Going through crystals that contain tellurium to match a volume per atom

Which of 13 crystals that contain tellurium has a volume per atom of 25.5 Å³, within 0.8 Å³? To find out, we run PBEsol calculations in VASP 6.6.1, one candidate per run. Each candidate comes with a known mean atomic mass:

| candidate | mean atomic mass (u) |
|---|---|
| Ga2TeS2 (I4_1md) | 66.23 |
| Mg5HgTe3Se2S (Cm) | 74.58 |
| Cd2TeSe (C2/m) | 107.85 |
| InTe (zinc blende) | 121.21 |
| K2TeBr3Cl3 (R3m) | 61.32 |
| Pb6Te4SeS (Cmmm) | 155.39 |
| Hg5Te4Se (Imm2) | 159.23 |
| NaLiGeTeO6 (R3) | 32.62 |
| MgCu2Te3 (P3m1) | 89.03 |
| Sn2TeO5 (C2/c) | 55.63 |
| Sr2CaTeO6 (C2/m) | 43.89 |
| Bi4TeSe3 (R-3m) | 150.05 |
| MgCd4Te3Se2 (I-4m2) | 101.47 |

We can lean on earlier results here. For crystals that contain tellurium, a higher mean atomic mass mostly comes with a larger volume per atom.

1. The first candidate is Mg5HgTe3Se2S, and it gives 29.2 Å³.
2. The result exceeds the target, and the search turns to a lower mean atomic mass. The choice is Sn2TeO5, at 55.63 u, which yields 14.2 Å³.
3. If the change between the last two results were linear, the target would sit at a mean atomic mass of about 69.91 u. Among those left, Ga2TeS2 is closest at 66.23 u. It gives 25.1 Å³.

So the search is over, since this crystal is the one being looked for.